**Finding the share of Si replaced by C at which Si3GeSn2N8 (Pm) has the desired lattice parameter c**

Calculations with PET-OMat-S+D3(BJ), run in UPET, are used to find the share of Si replaced by C that gives Si3GeSn2N8 (Pm) a lattice parameter c of 7.0630 Å within 0.0400 Å. The runs are restricted to the settings 0, 33.3, 66.7 and 100 %. Intermediate values cannot be computed.

At 0 %, the first calculation yields 7.9549 Å. The first value, obtained at the extreme setting, exceeds the target. Only one side is left open, and the next run, with 66.7 %, gives 7.6712 Å. The last step did not go far enough. Continuing to 100 % gives 7.0767 Å. The target is 7.0630 Å, and this result falls within the tolerance. The search ends after three runs.